Here the search runs over 13 crystals that contain arsenic, seeking a band gap of 0.6 eV within 0.1 eV. We compute one candidate at a time, with rSCAN in GPAW. As a guide, the following table lists the mean atomic mass of each candidate, which is known beforehand.

```
candidate        structure  mean atomic mass (u)
Mg3AsP                Cmme                  35.8
Al2Ga2Sb2AsP            Pm                  67.9
CsYNi4As4             C2/m                  75.6
Ga2AsP                  Cm                  61.3
GaIn2As3             I-4m2                  87.4
AlAs           zinc blende                  51.0
Al2InSbAs2           I-4m2                  73.4
GaB5As6               Pmm2                  47.8
BAs            zinc blende                  42.9
Cd2Cu2AsP            P-6m2                  76.3
In2SbAs               P3m1                 106.6
Nb2AsP                Imm2                  72.9
NiReAs        half-Heusler                 106.6
```

The choice is guided by what earlier results show for crystals that contain arsenic, namely that a higher mean atomic mass mostly comes with a smaller band gap.

We calculate In2SbAs first and obtain 0.0 eV.

The result lies below the target. We therefore move to GaIn2As3, with a lower mean atomic mass of 87.4 u, and obtain 0.2 eV.

A linear estimate based on the last two results suggests a mean atomic mass of about 49.0 u. We therefore calculate GaB5As6, whose mean atomic mass of 47.8 u is the nearest remaining, and find 0.6 eV.

So this crystal is the answer, matching 0.6 eV closely enough.